**On the share of Se replaced by S required for a prescribed mean nearest-neighbour distance of Ga2AgAsSe2 (I-4m2)**

Calculations with PBEsol in VASP are used to find the share of Se replaced by S at which the mean nearest-neighbour distance of Ga2AgAsSe2 (I-4m2) is 2.3893 Å, within 0.0040 Å. The set of settings at which runs are possible is limited to 0, 25, 50, 75 and 100 %.

The initial run is made at 25 % and yields 2.4198 Å.

This is too high, and a single run does not show in which direction to move. A second run is therefore made at 75 %, giving 2.3830 Å.

The target is enclosed by the runs at 25 % and 75 %. A run at 50 %, which lies between them, gives 2.3921 Å.

The target, 2.3893 Å, is thus reached within the tolerance after three runs.